For NaYPd10 (P6/mmm), where does the uniaxial stress hit −1.625 GPa, to within 0.300 GPa, as we vary the strain along [0001] under uniaxial stress? We find out with PBEsol in VASP 6.6.1. We're limited here, because the only settings available for a run are -1.6, -0.8, +0.8 and +1.6 %.

Our opening run at +1.6 % yields 3.247 GPa. What we have so far is too high. Physics helps here: more stretching needs more tensile stress. Following that, the next setting is −0.8 %, and it gives −1.640 GPa. That result is within the tolerance, and the search ends.